The task is to identify, among 9 elemental crystals, one with an elastic constant C13 of 16 GPa within 4 GPa. Calculations with PBEsol in GPAW are carried out for one candidate at a time.

The mean nearest-neighbour distance of each candidate is known from earlier calculations and is listed below.

| candidate | structure | mean nearest-neighbour distance (Å) |
|---|---|---|
| Se | P3_121 | 2.44 |
| Mg | P6_3/mmc | 3.15 |
| Nb | P6/mmm | 2.65 |
| Se | P3_221 | 2.44 |
| Ni | hcp | 2.45 |
| Na | I4/mmm | 3.61 |
| Hg | I4/mmm | 3.15 |
| Ca | I4/mmm | 3.75 |
| Ca | P6_3/mmc | 3.85 |

The choice among the candidates draws on earlier results for elemental crystals, in which those with a larger mean nearest-neighbour distance mostly have a lower elastic constant C13.

The first candidate is Ni, whose elastic constant C13 comes out as 149 GPa.

The result lies above the target. Accordingly, Ca (P6_3/mmc) was selected, whose mean nearest-neighbour distance of 3.85 Å is larger. Its calculation yielded 7 GPa.

From a linear estimate through the last two points, a mean nearest-neighbour distance of about 3.76 Å is expected to meet the target. Ca (I4/mmm), with 3.75 Å, lies closest, and it gave 16 GPa.

This crystal is therefore the one sought, and the search is concluded after three runs.